Using FLEUR MaX-R8.1 with PBE, candidates from 9 crystals of space group P4/nmm are calculated one by one until one has an effective electron mass of 0.428 mₑ within 0.010 mₑ.

From earlier calculations, each candidate has a known minimum direct gap:

```
candidate,minimum direct gap (eV)
Ag2HBr,1.253
BaIF,4.059
LaIO,3.350
SrAgSeCl,1.079
PbClF,3.455
PbIF,2.378
SrAgHSe,1.143
PbBrF,2.656
ZrSO,0.788
```

Among crystals of space group P4/nmm, earlier results show that a larger minimum direct gap mostly goes with a larger effective electron mass, and the choice follows this.

1. A first calculation, for LaIO, returns 1.030 mₑ.
2. Above target, so the search moves to a smaller minimum direct gap: ZrSO at 0.788 eV gives 0.434 mₑ.

This is the crystal that was looked for. It meets 0.428 mₑ, and the search needed two runs.